A search by band gap among crystals that contain yttrium

Which of these 9 crystals that contain yttrium has a band gap of 3.371 eV, within 0.200 eV? Each candidate is calculated in turn, with HSE06@PBE in GPAW. Before these calculations, the structures were relaxed with PBEsol. The table gives the mean atomic mass, known for all candidates.

| candidate | structure | mean atomic mass (u) |
|---|---|---|
| YInPb2Se5 | Cmc2_1 | 113 |
| LuYO3 | P3m1 | 62 |
| LuYSi2O7 | C2 | 39 |
| YCl3 | P6_3/m | 49 |
| LuYAl2O6 | R32 | 41 |
| LiYO2 | P2_1/c | 32 |
| YGa2N3 | Cm | 45 |
| YAl2GaO6 | R3 | 31 |
| CaY2Se4 | spinel | 76 |

Earlier results for crystals that contain yttrium show a trend. Those with a higher mean atomic mass mostly have a smaller band gap. This guides the choice. For LuYSi2O7, the first candidate, the calculation gives 6.796 eV. The last result is too high. So a crystal with a higher mean atomic mass is next: CaY2Se4, with 76 u. It gives 3.123 eV. The result is below the target. So the next pick is LuYO3, with a lower mean atomic mass of 62 u. It gives 6.174 eV. The search ends without a match. The results so far and the search rule place the wanted mean atomic mass between 62 u and 76 u. No untried candidate has a mean atomic mass in that range. The closest result was that of CaY2Se4, at 3.123 eV.